The aim is to determine the biaxial strain in the (001) plane for which InP (zinc blende) attains an in-plane stress of −0.43 GPa, within a tolerance of 0.08 GPa. The calculations are carried out in VASP 6.6.1 with PBE. Calculations are available only at the following settings: -1, -0.5, +0.5 and +1 %.

The first run, at +1 %, gives 0.82 GPa. So far the result is too high. It is known that more stretching needs more tensile stress. The search therefore moves to −0.5 %, which yields −0.43 GPa. The deviation from the target is within the tolerance, and the search stops here.